## Selecting among crystals that contain tin by estimated Vickers hardness

The task is to find, among 14 crystals that contain tin, a crystal with an estimated Vickers hardness of 9.6 GPa. The tolerance is 0.7 GPa. The calculations use PET-OMat-S+D3(BJ) in UPET, one candidate at a time.

The following table lists the bulk modulus of the candidates. Each value is taken from earlier calculations.

```
candidate,structure,bulk modulus (GPa)
Si3Ge2SnN8,Pm,150.4
Ge3Sn3N8,R3,120.2
Si4GeSnN8,Pm,183.8
Si3Ge6Sn5,R3m,50.8
SiSn3C4,P-43m,149.3
Ge3Sn3N8,Imm2,186.3
Ge2SnN4,P2_1/m,154.2
Si7SnC8,Cm,202.1
Si3SnC4,P-43m,188.1
SiGeSnN4,Pm,122.0
Si5SnN8,Pm,169.2
Si6GeSn5,P3m1,47.5
SiGeSn2,R3m,51.0
Si3Sn3N8,C2,173.5
```

Within crystals that contain tin, crystals with a higher bulk modulus mostly show a higher estimated Vickers hardness. This comes from earlier results. It guides which candidate we try.

First, Si7SnC8 is calculated. Its estimated Vickers hardness is 24.7 GPa. This is above the target. A lower bulk modulus should help. Si3Ge6Sn5 has a bulk modulus of 50.8 GPa, and its result is 5.0 GPa. The value is too low. We therefore choose a crystal with a higher bulk modulus. That crystal is Ge3Sn3N8 (R3), with 120.2 GPa. It gives 8.0 GPa. A linear estimate suggests a bulk modulus of about 157.2 GPa. No remaining candidate is closer to this than Ge2SnN4, at 154.2 GPa. The calculation gives 9.2 GPa. This value is close enough to 9.6 GPa. The search is complete after four runs.